I wanted to find out which of 9 crystals that contain indium had a bulk modulus of 200 GPa, within 4 GPa. The candidates were calculated one at a time with MACE-MPA-0 in MACE. For each candidate, the formation energy was known from earlier calculations. The values were as follows.

```
candidate,formation energy (eV/atom)
GaIn2BiSb2 (Imm2),-0.0722
AlGa3InAs5 (C2),-0.3425
La6In8ICl (I4/m),-0.8066
Al3InO6 (R3),-2.7527
AlGa3InSbAs4 (Cm),-0.2876
GaIn2AsP2 (Imm2),-0.2901
MgZnGa2In2O8 (Pm),-1.9760
LiInSe2 (P3m1),-0.8192
Ti4In2CO (P-3m1),-1.0412
```

Since earlier results for crystals that contain indium mostly paired a higher formation energy with a lower bulk modulus, this was used to decide which candidate to try. The first candidate was AlGa3InAs5, with a calculated bulk modulus of 61 GPa. Because the result was too low, the search turned to a lower formation energy. Al3InO6, with a formation energy of -2.7527 eV/atom, gave 202 GPa. The result was within the tolerance, so this crystal was the one looked for.